## Effect of pressure on the density of CdH6C2 (P2_1/c)

At which pressure does the density of CdH6C2 (P2_1/c) reach 2.61 g/cm³, within 0.04 g/cm³? Calculations with r2SCAN+D4+SOC in the unnamed code answer this. Values are available at 0, 2, 4 and 6 GPa. Other settings have no entries.

The search begins at 4 GPa, with a result of 3.21 g/cm³. The current value is too high. The next setting is 2 GPa, because pressure raises the density. The result is 2.97 g/cm³. A linear estimate from the last two runs gives about -1.0 GPa. We run at the nearest setting, 0 GPa, and get 2.59 g/cm³. This is within the tolerance. The search ends here.